### Finding the biaxial strain in its plane that gives Mg4I5Br3 (single layer) a chosen ionisation energy

PBE calculations in VASP 6.6.1 are used to find the biaxial strain in its plane at which the ionisation energy of Mg4I5Br3 (single layer) equals 6.685 eV to within 0.020 eV. Runs are available at 0, +1.5, +3 and +4.5 % and at no other settings.

The first run, at 0 %, gives 6.510 eV. With the starting setting at the edge of what is available and its result below the target, the search can only proceed in one direction. It moves to +1.5 %, where the calculation returns 6.623 eV. A straight line through the last two runs reaches the target at about +2.3 %. The nearest available setting is +3 %, which gives 6.723 eV. The search ends without a match. The target of 6.685 eV falls between the results of +1.5 % and +3 %, which are adjacent among the available settings, yet neither comes within the tolerance. Of the two, +3 % is closer, at 6.723 eV, and linear interpolation puts the target near +2.4 %.